The band gap of KYSn2O6 (Amm2) as a function of pressure

The aim was to find the pressure at which the band gap of KYSn2O6 (Amm2) came to 3.386 eV, within 0.030 eV. The runs used HSE06@PBE in GPAW 26.7.0. Before these calculations, the crystal structures had been relaxed with r2SCAN. Only a fixed set of settings was available for the simulations: 0, 2.5, 5 and 7.5 GPa.

At 7.5 GPa, the starting point, the result was 3.753 eV.

An extreme setting opened the search and produced a value above the target. The next step therefore went the only way left, to 2.5 GPa, where the result was 3.389 eV.

That was close enough to 3.386 eV, and the search ended after two runs.